Adjusting the strain along [010] under uniaxial stress to set the band gap of Li2SiO3 (Cmc2_1)

The question was at which strain along [010] under uniaxial stress the band gap of Li2SiO3 (Cmc2_1) would reach 7.039 eV, within 0.009 eV. Calculations with HSE06@PBE in GPAW were used to answer it. Before these calculations, the structures had been relaxed with a different method, PBEsol. No settings other than 0, +1.2, +2.4 and +3.6 % could be used for the runs.

Starting at 0 %, the calculation gave 7.059 eV. The first run used the extreme setting at one end of the available range, and its value was already too high. Only settings on one side of it could therefore bring the value down, and the next run used +2.4 %, which gave 6.968 eV. Since the results at 0 % and +2.4 % lay on either side of the target, +1.2 % was chosen next, between them. The value there was 7.015 eV. The results for 0 % and +1.2 %, two neighbouring settings, bracketed the target of 7.039 eV without either lying within the tolerance, so no setting was found. The closest result, 7.059 eV, came from 0 %. A linear estimate put the crossing at about +0.5 %.

For reference, every run of this search is collected below in chronological order.

| strain (%) | band gap (eV) |
|---|---|
| 0 | 7.059 |
| 2.4 | 6.968 |
| 1.2 | 7.015 |